At which pressure does Si2SnC (Pmm2) reach a lattice parameter a of 3.1539 Å, within 0.0060 Å? PBE calculations in the unnamed plane-wave code answer this. Only the settings 0, 3, 6, 9 and 12 GPa are available for runs.

First, at 0 GPa, the result is 3.2477 Å.

The current value is too high. As pressure usually shortens the lattice parameters, 3 GPa is the setting to try next. It gives 3.2128 Å.

A linear estimate puts the target at about 8.1 GPa, so 9 GPa is next and gives 3.1519 Å.

This matches 3.1539 Å within the tolerance. The search ends after three runs.